We search 12 films that contain tantalum for a surface energy of 1.677 J/m², within 0.050 J/m², calculating one candidate after another with MACE-MPA-0+D3(BJ) as implemented in MACE.

Earlier calculations give the mean nearest-neighbour distance of each candidate, as listed below.

| candidate | crystal structure | film | mean nearest-neighbour distance (Å) |
|---|---|---|---|
| MgTaNbO6(100) | P4_2nm | 4.8 Å | 1.8971 |
| TaAlO4(001) | P2/c | 4.9 Å | 1.8444 |
| Ta2As3P(010) | Cm | 8.3 Å | 2.5254 |
| Li2TaSbO6(11-20) | R-3 | 5.2 Å | 1.9253 |
| LaTaO4(010) | Cmc2_1 | 15.0 Å | 2.0306 |
| ScTaO4(010) | P2/c | 11.4 Å | 1.9389 |
| TaAsP(100) | C2/m | 12.0 Å | 2.5261 |
| TaNO(001) | P2_1/c | 5.2 Å | 1.9506 |
| TaAs2(001) | C2/m | 13.5 Å | 2.5879 |
| Sr2TaGaO6(100) | I4/m | 8.3 Å | 2.0367 |
| TaNbP2(010) | Pc | 9.4 Å | 2.4511 |
| Li2TaNbO6(11-20) | R-3 | 10.4 Å | 1.9107 |

Earlier work on films that contain tantalum suggests a helpful rule for them: where the mean nearest-neighbour distance is larger, the surface energy is mostly higher as well. This guides the choice. We begin with TaAlO4(001), whose surface energy comes out as 1.415 J/m². The last result is too low, which points to a crystal with a larger mean nearest-neighbour distance. For TaNO(001), with 1.9506 Å, we get 1.671 J/m². This is the crystal we were looking for, so the search stops here.